The task is to determine the pressure that brings the change in volume per atom of LiF (rock salt) to −3.7 % ± 0.2 %, by calculations with PBE+D3(BJ) in Quantum ESPRESSO 7.5. Only the settings 1.5, 3, 4.5 and 6 GPa can be computed.

A first calculation at 4.5 GPa yields −5.3 %. The result lies below the target. To learn which way to move, a second run is made at 1.5 GPa. It gives −1.9 %. The last two runs, joined by a straight line, meet the target near 3.1 GPa. Of the available settings, 3 GPa is closest. It gives −3.7 %. This meets the tolerance. The search is complete.